**Tuning the mean nearest-neighbour distance of Ni (bcc) by pressure**

We search for the pressure that brings the mean nearest-neighbour distance of Ni (bcc) to 2.3262 Å. The tolerance is 0.0010 Å. All runs use LDA in GPAW. Runs are possible only at 0, 2.5, 5 and 10 GPa.

The first run, at 0 GPa, gives 2.3537 Å. The value so far is too high. We know that pressure usually brings the atoms closer together. This points to 2.5 GPa as the next setting. It gives 2.3462 Å. Drawing a straight line through the last two results gives about 9.2 GPa. The nearest setting we can use is 10 GPa. There the value is 2.3257 Å. This result meets the target. The search stops after three runs.